Which of these 12 crystals that contain carbon has a band gap of 2.110 eV, give or take 0.100 eV? We work through them one by one with rVV10 runs in the unnamed code. Known mean atomic mass values for the candidates:

| candidate | structure | mean atomic mass (u) |
|---|---|---|
| CS2 | Pnma | 25.38 |
| HfC | P3m1 | 95.25 |
| ZnCdC2N4 | P-3m1 | 32.23 |
| PbH9C3Cl | P2_1/m | 20.55 |
| Se2C | CdI2 type | 56.65 |
| NaHgB2C2 | P-3m1 | 44.87 |
| Si7GeC8 | P3m1 | 22.83 |
| ZnCN2 | R-3m | 26.35 |
| CaH6C2 | P2_1/c | 7.79 |
| H4C9SN2 | C2/m | 10.76 |
| Ti2CCl2 | P-3m1 | 35.73 |
| H2SeC10O2F4 | P-1 | 16.27 |

In earlier results for crystals that contain carbon, those with a higher mean atomic mass mostly showed a smaller band gap. So we lean on the mean atomic mass when choosing.

ZnCN2 goes first and gives 1.942 eV.

Below target. Next is Si7GeC8, with a lower mean atomic mass (22.83 u). Result: 2.121 eV.

That settles it: this is the crystal we were looking for.